A numerical search through crystals that contain chromium for a wanted maximum atomic spin moment

Using CP2K 2026.2 with LDA, I determine which of 13 crystals that contain chromium has a maximum atomic spin moment of 0.852 μB, to within 0.200 μB, by calculating one candidate after another. I took the crystal structures from a previous relaxation with PBE.

The table below lists the density of states near the Fermi level of each candidate, taken from earlier calculations.

```
candidate           DOS within 0.2 eV of the Fermi level (states/eV per atom)
CrH2 (fluorite)                                                           0.6
CrFeO3 (R32)                                                              1.7
CrSe (zinc blende)                                                        0.7
Cr6GaBi (P-6m2)                                                           1.1
CrGeTe2 (P-3m1)                                                           0.4
CrTeC (Pmn2_1)                                                            0.3
TiVCrN3 (P3m1)                                                            0.9
Ti2CrN3 (P-3m1)                                                           0.5
Cr2BiP (P-6m2)                                                            0.5
KLaCr2O6 (P4/mmm)                                                         0.5
Cr3Fe3Sn2 (P-6m2)                                                         1.8
CrAlCuSb (P2_1)                                                           0.6
CrMoB4 (Immm)                                                             0.7
```

In earlier results for crystals that contain chromium, the ones with a higher density of states near the Fermi level have mostly shown a smaller maximum atomic spin moment. This guides which candidate I try next. My first calculation is for Cr6GaBi. It gives 0.324 μB. Too low. The next candidate has a lower density of states near the Fermi level: TiVCrN3 (0.9 states/eV per atom). The result is 0.000 μB. The result for TiVCrN3 moved away from the target, against the rule of thumb. The density of states near the Fermi level is clearly not all that counts. I continue the search. Since the result falls short of the target, I choose CrH2, with a lower density of states near the Fermi level of 0.6 states/eV per atom. It yields 0.987 μB. The calculation for CrH2 gives 0.987 μB, which meets the target of 0.852 μB. The search is finished after three runs.